The target is a mean nearest-neighbour distance of 2.667 Å ± 0.001 Å for MgBr2 (CdI2 type). The biaxial strain in the (0001) plane is varied and each setting is evaluated with PBE+D3(BJ) in Quantum ESPRESSO. Calculations are available only at the following settings: -1, -0.5, 0, +0.5 and +1 %.

The search starts at 0 %, giving 2.673 Å.

The current value is too high. Since stretching a crystal usually moves its atoms apart, the next run uses -0.5 % and gives 2.668 Å. As this is within tolerance of the target value, no further runs are needed.